### Finding a crystal with a chosen onset of strong absorption among crystals of space group R3m

Which of 8 crystals of space group R3m has an onset of strong absorption of 3.7 eV, within 0.1 eV? To find out, I calculated the onset of strong absorption for one candidate at a time. I used r2SCAN in VASP. The table below lists the band gap of each candidate. These values come from earlier calculations.

\begin{tabular}{lr}
\hline
candidate & band gap (eV) \\
\hline
Ge3PbTe4 & 0.73 \\
CuSiSbS & 0.45 \\
CuSiPS & 0.36 \\
CuSiBiS & 0.34 \\
CuSiAsS & 0.40 \\
K2TaNbO6 & 2.57 \\
Mg2Zn3TeS4 & 0.69 \\
Zn3Be2TeS4 & 1.89 \\
\hline
\end{tabular}

Earlier results for crystals of space group R3m show a trend. Those with a larger band gap mostly have a higher onset of strong absorption. We use this to guide the choice.

First, Zn3Be2TeS4 is calculated. The result is 4.2 eV.

The last result is above the target. So I looked for a smaller band gap. Mg2Zn3TeS4 has a band gap of 0.69 eV and gives 3.9 eV.

This result is too high. So the next candidate should have a smaller band gap. I chose CuSiSbS, with a band gap of 0.45 eV. It gives 1.8 eV.

After three runs, no matching crystal was found. The search rule and the earlier results set the expected band gap between 0.45 eV and 0.69 eV. However, no untried candidate has a band gap in this interval. The nearest result belongs to Mg2Zn3TeS4, with a value of 3.9 eV.